The task is to identify which of 10 crystals of space group R-3m that contain oxygen has a band gap of 4.3 eV, within 0.2 eV. The band gap is calculated with HSE06 in the unnamed code, one candidate at a time. The crystal structures used in these calculations had previously been relaxed with PBEsol.

As a basis for the selection, the table lists the previously known mean atomic mass of each candidate.

| candidate | mean atomic mass (u) |
|---|---|
| LiAlO2 | 16.48 |
| BaPbO2 | 94.13 |
| LiGaO2 | 27.17 |
| LiCoO2 | 24.47 |
| BaSrO2 | 64.24 |
| LiInO2 | 38.44 |
| MnO | 35.47 |
| InCuO2 | 52.59 |
| BaHgO2 | 92.48 |
| Mg6SnO7 | 26.90 |

Among crystals of space group R-3m that contain oxygen, a higher mean atomic mass has in earlier results mostly gone with a smaller band gap, and the selection is guided accordingly.

For MnO, the first candidate, the band gap comes out as 3.1 eV. This is too low, so a crystal with a lower mean atomic mass is taken next. The choice is LiCoO2, with a mean atomic mass of 24.47 u, and it gives 4.3 eV. The search among the crystals is therefore complete, with this crystal meeting the target of 4.3 eV.